## A screen of crystals that contain oxygen by elastic constant C13

The aim is to find, among 10 crystals that contain oxygen, a crystal whose elastic constant C13 is 92.9 GPa to within 4.0 GPa. Candidates were calculated one after another using MACE-MPA-0 in MACE. The formation energy of each candidate is known from earlier calculations and is listed in the table below.

```
candidate,structure,formation energy (eV/atom)
ZrHfSiGeO8,I-4m2,-3.014
CuSnO2,P4/nmm,-1.006
Li2TaNbO6,R3,-2.765
YTlO3,R32,-2.210
NaAu3O2,P-3m1,-0.315
HfIn2CdO6,P-6m2,-1.951
YGaCu2O4,P-3m1,-1.875
HfSiO4,I4_1/amd,-3.371
Sr2YRuO6,R-3,-2.579
Y2ScAlO6,P-6m2,-3.524
```

Within crystals that contain oxygen, the formation energy and the elastic constant C13 have mostly moved in opposite directions in earlier results, those with a higher formation energy having a lower elastic constant C13. The next candidate is chosen accordingly.

The value obtained for CuSnO2, the starting candidate, is 37.2 GPa. The value lies below the target. YTlO3, whose formation energy is lower at -2.210 eV/atom, is therefore calculated next and gives 93.2 GPa. This crystal meets the target within the tolerance and is the one sought.